### Finding, among crystals with the hcp structure, a crystal that meets a required Grüneisen parameter

The question here is which of 12 crystals with the hcp structure has a Grüneisen parameter of 1.14, within 0.07. The Grüneisen parameter is calculated with PBEsol in Quantum ESPRESSO, for one candidate at a time.

The shear modulus of each candidate is already known from earlier calculations and is listed in the following table.

```
candidate  shear modulus (GPa)
Sr                        6.65
Y                        27.23
Au                       31.10
Re                      187.92
Os                      283.12
Ag                       35.82
Tc                      153.93
Ti                       45.21
Zr                       31.60
Ba                        3.17
Sc                       34.56
Pd                       44.27
```

Previous calculations on crystals with the hcp structure indicate that the Grüneisen parameter is mostly larger where the shear modulus is higher. This relation, limited to crystals with the hcp structure, is used to choose the next candidate.

The search starts with Sr, and the result is 0.97.

Since the result falls short of the target, we turn to a higher shear modulus and take Y, with 27.23 GPa, which gives 0.69.

The result for Y has moved away from the target, against the rule of thumb, so the shear modulus cannot be all that counts. The search nevertheless goes on. Being too low, this points towards a higher shear modulus. The candidate Ti, with a shear modulus of 45.21 GPa, gives 1.09.

With this value inside the tolerance, the crystal in question has been found.